**Zr2HfNbO8 (Pmm2): reaching a target volume per atom by varying the biaxial strain in the (001) plane**

The aim is a volume per atom of 11.53 Å³ for Zr2HfNbO8 (Pmm2), within 0.03 Å³, by changing the biaxial strain in the (001) plane. Each setting was calculated with PET-OMat-S, using UPET 0.3.1. Since the calculations can only be done at 0, +1.2, +2.4 and +3.6 %, the question really comes down to which of these settings gets closest.

At 0 %, the starting point, the result is 11.32 Å³. The current result is too low, and stretching a crystal usually gives it more volume. Putting those two together, the next setting to try was +1.2 %. It gave 11.54 Å³. That is within the tolerance, so the search stops here.